Selection among films with (010) faces by ionisation energy

The aim is to find, among 17 films with (010) faces, a crystal whose ionisation energy equals 9.252 eV to within 0.200 eV. Candidates are evaluated successively by PBE calculations with GPAW 26.7.0. Earlier calculations provide the band gap for every candidate, as summarised in the following table.

```
candidate	crystal structure	film	band gap (eV)
Ga2Se3(010)	–	12 Å, Se at the surface	1.294
Si7Ge(010)	Cmm2	9.5 Å, H-capped	0.732
Sc2AlIn2N5(010)	Imm2	6.9 Å	0.887
Mg3CdO4(010)	Cm	8.4 Å	1.995
YTaO4(010)	C2/c	5.5 Å	4.058
Cs2CuAgO2(010)	C2/m	8.9 Å	0.856
AlGa2N3(010)	Imm2	4.8 Å	1.263
Zn2CdSe2S(010)	Cm	4.1 Å	2.281
CdP2(010)	Pna2_1	8.2 Å	0.737
AlInO3(010)	Cc	9.2 Å	2.047
MgSiN2(010)	Pna2_1	9.7 Å	2.904
TaNbSe3(010)	P2_1/m	5.2 Å	0.392
MgGeN2(010)	Pna2_1	13.3 Å	2.145
Si4GeC3(010)	Cm	6.4 Å	0.645
Ga4TeSe5(010)	–	12 Å, Te at the surface	1.175
Cs3ClO(010)	Pnma	6.7 Å	0.921
YF3(010)	Pnma	3.5 Å	6.810
```

The choice of the next candidate is informed by earlier results for films with (010) faces, in which the ionisation energy tends to be higher where the band gap is larger. The search starts with Cs2CuAgO2(010), which gives 2.625 eV. With the result too low, YF3(010) is selected for its larger band gap (6.810 eV). Its calculated value is 9.130 eV. With this result, the desired crystal has been found after two runs in total.